## A search among crystals that contain niobium for a prescribed shear modulus

Among 14 crystals that contain niobium, we seek one with a shear modulus of 28.36 GPa to within 6.00 GPa, calculating the shear modulus with PET-MAD-S 1.6 in UPET 0.3.1 for one candidate at a time. Previously computed values of the mean nearest-neighbour distance are collected for all candidates in the following table.

\begin{tabular}{lr}
\hline
candidate & mean nearest-neighbour distance (Å) \\
\hline
HfTa2NbN4 (Cmmm) & 2.2079 \\
TaNb (P4/nmm) & 2.8666 \\
Ta3NbC2 (C2/m) & 2.1921 \\
ZrTi2NbSi6Ge2 (C222) & 2.5869 \\
HfNbC2 (P4/mmm) & 2.2736 \\
Nb2V2CN3 (P3m1) & 2.1248 \\
ZrNbN2 (P-3m1) & 2.2439 \\
Zr3NbB8 (P6/mmm) & 2.0452 \\
Nb8Au (I4/mmm) & 2.8526 \\
Nb3W (Fm-3m) & 2.8359 \\
Hf2NbC2N (P3m1) & 2.2528 \\
Ta2NbRu3 (P4/mmm) & 2.7020 \\
NbMo2N3 (P6\_322) & 2.1919 \\
LaNbSi2 (Pmn2\_1) & 2.6399 \\
\hline
\end{tabular}

For crystals that contain niobium, earlier data suggest that the shear modulus is mostly lower where the mean nearest-neighbour distance is larger, which is used to direct the search.

The search starts with Nb8Au, yielding 37.50 GPa. With the value too high, a larger mean nearest-neighbour distance is sought, and TaNb (2.8666 Å) is selected. It returns 22.94 GPa. The result agrees with 28.36 GPa within the tolerance, so this crystal is the one sought.